### Nb3Pt (Pm-3n): finding the right biaxial strain in the (111) plane for a target in-plane stress

Task: tune the biaxial strain in the (111) plane until Nb3Pt (Pm-3n) has an in-plane stress of -9.1 GPa, within 0.9 GPa. All runs are PBEsol in GPAW. The available settings are limited to -3, -1.5, +1.5 and +3 %, and the answer must be sought among these.

Starting point -1.5 %, result -4.4 GPa. -3 % is the next setting to try, since the current value is too high and more stretching needs more tensile stress. It comes out at -9.1 GPa. That meets the target: -3 % gives -9.1 GPa, after two runs.